## Target shear modulus of CoNi2Si6 (Immm): scan over share of Si replaced by Ge

Calculations with MACE-MPA-0 in MACE were used to find the share of Si replaced by Ge giving CoNi2Si6 (Immm) a shear modulus of 43.3 GPa, within 0.5 GPa. Runs were possible only at the following settings: 33.3, 50, 83.3 and 100 %.

At 83.3 %, the first run gave 40.6 GPa.

Too low so far. One run alone could not show the direction, and a second was made at 50 %, with 43.5 GPa. The value lay within the tolerance, which ended the search.